## Searching among crystals of space group P-3m1 that contain nitrogen for a crystal with a chosen formation energy

Using VASP 6.6.1 with rev-vdW-DF2, the workflow calculates the formation energy of 12 crystals of space group P-3m1 that contain nitrogen one by one until it finds a value of -0.409 eV/atom, within 0.060 eV/atom.

Earlier calculations already provide the volume per atom for every candidate, and these values are collected in the following table.

| candidate | volume per atom (Å³) |
|---|---|
| In2PN | 16.997 |
| AlB2N3 | 10.892 |
| AlBN2 | 12.387 |
| Al2PN | 11.837 |
| Ga2PN | 13.326 |
| WMoN2 | 10.069 |
| HfMoN2 | 10.864 |
| ScBN2 | 9.888 |
| ZrMoN2 | 11.051 |
| TiMoN2 | 9.778 |
| BSbN2 | 14.045 |
| B2SbN3 | 12.248 |

Among crystals of space group P-3m1 that contain nitrogen, earlier results show that those with a larger volume per atom mostly have a higher formation energy. This guides the choice of the next candidate.

For B2SbN3, the first crystal calculated, the formation energy is -0.001 eV/atom. This is too high, so the next candidate should have a smaller volume per atom. The choice is HfMoN2, whose volume per atom is 10.864 Å³, and it gives -1.050 eV/atom. Drawing a straight line through the two most recent results places the target near a volume per atom of 11.710 Å³. The nearest remaining crystal is Al2PN, at 11.837 Å³, which yields -0.384 eV/atom. The result matches the target of -0.409 eV/atom within the tolerance, so the search stops with this crystal.